**Determination of the strain along [110] under uniaxial stress that sets the volume per atom of Si3GeC2 (I-4m2)**

At which strain along [110] under uniaxial stress does the volume per atom of Si3GeC2 (I-4m2) come to 13.24 Å³, to within 0.01 Å³? Calculations with PET-OMAD-S in UPET are used to find out. Calculations are available only at the following settings: -1.6, -0.8, 0, +0.8 and +1.6 %.

A first calculation at 0 % yields 13.19 Å³. So far the value is too low. It is known that stretching a crystal usually gives it more volume. The next setting is therefore +1.6 %, which gives 13.28 Å³. A straight line through the last two points meets the target at about +0.89 %, so the next run is at +0.8 %, the nearest available setting. It gives 13.23 Å³. The deviation from the target is within the tolerance, which ends the search.

For reference, the runs are tabulated below in the order in which they were carried out.

```
strain (%)  volume per atom (Å³)
0                          13.19
1.6                        13.28
0.8                        13.23
```